The question was at which biaxial strain in the (0001) plane the density of TaSi4C5 (P3m1) would reach 5.28 g/cm³, within 0.01 g/cm³. Calculations with PET-OMat-S in UPET were used to answer it. Only the settings -1.5, -0.75, 0, +0.75 and +1.5 % were open to calculation.

At 0 %, the first calculation yielded 5.22 g/cm³.
So far the result had been too low. It is known that stretching a crystal usually lowers its density. The search therefore moved to -1.5 %, and this gave 5.35 g/cm³.
A straight line through the last two runs reached the target at about -0.69 %. The nearest available setting was -0.75 %, which gave 5.28 g/cm³.
The result was therefore close enough to the target of 5.28 g/cm³, and no further runs were made.